## Matching a target minimum direct gap within crystals that contain lead

We search among 11 crystals that contain lead for a crystal with a minimum direct gap of 1.686 eV, within 0.100 eV. We calculate the minimum direct gap for one candidate at a time with GLLB-SC in GPAW 26.7.0. Before computing these values, we optimize the structures with r2SCAN.

The candidates and their known mean atomic mass are as follows.

| candidate | structure | mean atomic mass (u) |
|---|---|---|
| PbTiO3 | cubic perovskite | 60.61 |
| ZrIn2PbO6 | R32 | 62.41 |
| CsPbHCO3 | P-6m2 | 57.30 |
| ZrSnPb2O6 | Amm2 | 72.03 |
| MgPbTeSe | R3m | 109.52 |
| MgSnPbS3 | P3m1 | 74.40 |
| PbZrO3 | cubic perovskite | 69.28 |
| Pb2TeSe | P4mm | 155.24 |
| Hg2Pb6Se5S3 | Pm | 133.46 |
| HfPbO3 | Amm2 | 86.74 |
| MgPbSeS | Pmm2 | 85.63 |

The choice of candidates follows a trend seen in earlier results for crystals that contain lead. In these, a higher mean atomic mass usually comes with a smaller minimum direct gap.

1. The search begins with PbTiO3, which yields 3.062 eV.
2. A higher mean atomic mass should lower the result, so we calculate HfPbO3, with 86.74 u, and find 4.993 eV.
3. Contrary to the rule of thumb, HfPbO3 takes the value further from the target. The mean atomic mass evidently does not decide the outcome alone, and the search goes on. Since the result is too high, the next candidate has a higher mean atomic mass. Pb2TeSe (155.24 u) gives 1.004 eV.
4. A linear estimate from the last two results places the target near a mean atomic mass of 143.53 u. The nearest remaining candidate, Hg2Pb6Se5S3 with 133.46 u, yields 1.730 eV.

The crystal thus meets the target of 1.686 eV, and no further candidate is needed.